Here the aim was an ionisation energy of 6.3 eV, within 0.1 eV, among 10 films with (0001) faces. Each candidate was calculated in turn at the HSEsol level in VASP 6.6.1. Structural relaxation had been carried out beforehand with PBE.

For each candidate, the table below lists the band gap from earlier calculations.

| candidate | crystal structure | film | band gap (eV) |
|---|---|---|---|
| Cu6Ag2SO3(0001) | – | 12 Å, S at the surface | 2.1 |
| Al2O3(0001) | R-3c | 8.8 Å | 6.3 |
| Sn3N4(0001) | P6_3/m | 3.5 Å | 2.1 |
| Cu3AgO2(0001) | – | 12 Å, O at the surface | 2.0 |
| MgZnSn2O6(0001) | – | 10 Å, Zn at the surface | 4.1 |
| Cu6Ag2SeO3(0001) | – | 12 Å, Se at the surface | 2.1 |
| Si3N4(0001) | P6_3/m | 5.9 Å | 3.5 |
| MgSnO3(0001) | – | 10 Å, Mg at the surface | 4.5 |
| Ge(0001) | P6_3/mmc | 13.3 Å, H-capped | 0.7 |
| SiO2(0001) | P3_121 | 7.3 Å | 5.2 |

In earlier results for films with (0001) faces, those with a larger band gap were mostly found to have a higher ionisation energy, and the candidates were selected accordingly.

With Al2O3(0001) as the first candidate, the ionisation energy is 7.9 eV. Being too high, the value calls for a smaller band gap. For MgZnSn2O6(0001), with 4.1 eV, the result is 8.2 eV. This step, to MgZnSn2O6(0001), went against the rule of thumb, indicating that the band gap alone does not decide. The search was continued. Next, Cu3AgO2(0001) was chosen for its smaller band gap of 2.0 eV, since the previous value was too high. It yields 6.3 eV. Accordingly, this is the crystal being sought, found after three runs.